Among 11 aluminium-doped crystals, we look for one with a maximum gap near the Fermi level of 0.624 eV ± 0.100 eV. Candidates are calculated one by one with PBEsol in VASP 6.6.1. Earlier calculations give the distance to the site's neighbours of each candidate:

```
candidate   crystal structure                                                             defect  mean distance to neighbours (Å)
MgZn5Se3S3               P3m1                                         Al-doped, cell of 36 atoms                            2.386
LiInSi2O6                C2/c                                         Al-doped, cell of 40 atoms                            1.750
SiGe2SnO8                Imm2                                         Al-doped, cell of 36 atoms                            1.923
Zn5HgSe3S3               P3m1                                         Al-doped, cell of 36 atoms                            2.420
MgF2                 P4_2/mnm                                         Al-doped, cell of 24 atoms                            1.869
Si2GeN4                    Pm                                         Al-doped, cell of 28 atoms                            1.818
ZnSnSe2                    Pm                                         Al-doped, cell of 32 atoms                            3.134
SiGeO4                   Cmmm  Al-doped, +1% biaxial strain in the (001) plane, cell of 24 atoms                            1.886
Mg3Zn5O8                 P3m1                                         Al-doped, cell of 48 atoms                            1.803
Cd4SeS3                  P3m1                                         Al-doped, cell of 32 atoms                            2.319
BC2N                     Pmm2                                         Al-doped, cell of 32 atoms                            1.789
```

Earlier calculations on aluminium-doped crystals show distances to the site's neighbours and maximum gaps near the Fermi level mostly moving in opposite directions: a larger distance to the site's neighbours tends to come with a smaller maximum gap near the Fermi level. The search relies on this. The search starts with Al-doped Mg3Zn5O8, which yields 0.874 eV. Since the value exceeds the target, we pick Al-doped MgF2, with a larger distance to the site's neighbours of 1.869 Å. Its result is 6.421 eV. The rule of thumb fails for Al-doped MgF2, whose result is further from the target. Since the distance to the site's neighbours does not tell the whole story, the search continues. To bring the value down, the next choice has a larger distance to the site's neighbours: Al-doped Zn5HgSe3S3, with 2.420 Å, giving 0.565 eV. This crystal is the match, and the search concludes.